### Finding among films with (0001) faces a crystal with a given work function

Which of 11 films with (0001) faces has a work function of 4.078 eV, within 0.050 eV? The work function is calculated for one candidate at a time with PBE in VASP 6.6.1.

Before the search begins, the mean nearest-neighbour distance of each candidate is taken from earlier calculations and listed in the table that follows.

```
candidate,crystal structure,film,mean nearest-neighbour distance (Å)
Al9InAg2(0001),–,"8 Å, Ag at the surface",2.91
Ni(0001),hcp,18.4 Å,2.48
LiHg3(0001),P6_3/mmc,4.8 Å,3.01
NiPdIr(0001),–,"13 Å, Pd at the surface",2.59
Cr2CN(0001),P-3m1,8.1 Å,1.90
Pb(0001),hcp,11.9 Å,3.45
Zr(0001),–,"8 Å, Zr at the surface",2.99
ZnIr2Si2(0001),P-3m1,16.5 Å,2.43
Fe3Co2(0001),R-3m,4.1 Å,2.30
Mg3Ag3Au2(0001),–,"10 Å, Mg at the surface",2.88
Ni3Sn(0001),P6_3/mmc,6.4 Å,2.56
```

The choice of candidates is guided by earlier results for films with (0001) faces: there, a larger mean nearest-neighbour distance mostly comes with a smaller work function.

The first crystal to be calculated is LiHg3(0001), and the result is 3.731 eV. Since the value is too low, a candidate with a smaller mean nearest-neighbour distance is chosen next. This is Mg3Ag3Au2(0001), whose mean nearest-neighbour distance is 2.88 Å, and its result is 4.146 eV. The last two results, joined by a straight line, meet the target at a mean nearest-neighbour distance of about 2.90 Å. Of the remaining crystals, Al9InAg2(0001) (2.91 Å) is closest. It gives 4.101 eV. The search is complete after three runs, because this crystal matches the target within the tolerance.